The question here is at which biaxial strain in its plane the band gap of In4TeS3 (single layer) reaches 2.69 eV, within 0.01 eV. We answer it with calculations using GLLB-SC in GPAW. The atomic positions and cell shapes were taken from a prior relaxation with PBE. Results can be looked up for the settings 0, +1, +2 and +3 %, but not for any intermediate setting.

The first run, at +1 %, gives 2.81 eV. Too high. Since one point says nothing about the direction, we make a second run at 0 %, which gives 2.88 eV. A straight line through the last two runs reaches the target at about +2.7 %. The nearest setting available is +3 %, which gives 2.69 eV. Since this is within the tolerance, the search is complete.